Our task is to find, among 9 crystals of three elements, a crystal with a maximum zone-centre phonon frequency without LO shift of 339 cm⁻¹, within 20 cm⁻¹. Each candidate is calculated in turn with GFN1-xTB, using tblite 0.8.0.

From earlier calculations we already know the mean nearest-neighbour distance of each candidate, as listed in the following table.

| candidate | structure | mean nearest-neighbour distance (Å) |
|---|---|---|
| TiSi3C4 | P3m1 | 1.92 |
| In4AsP3 | P3m1 | 2.59 |
| Si8GeSn | R3m | 2.43 |
| Si3PbC4 | Cm | 1.96 |
| In6P5N | P31m | 2.45 |
| In6AsP5 | P3m1 | 2.59 |
| Ti3MoN4 | Pmmm | 2.05 |
| B6PN5 | P-6m2 | 1.56 |
| Al2AsP | R-3m | 2.55 |

Within crystals of three elements, earlier results show that a lower maximum zone-centre phonon frequency without LO shift is mostly found together with a larger mean nearest-neighbour distance, and we let this guide the choice.

Beginning with B6PN5, we find a maximum zone-centre phonon frequency without LO shift of 2027 cm⁻¹.

Since the result is too high, In4AsP3 comes next. Its mean nearest-neighbour distance of 2.59 Å is larger. The calculation gives 346 cm⁻¹.

Since this is within the tolerance of the target, this crystal is the one we were looking for.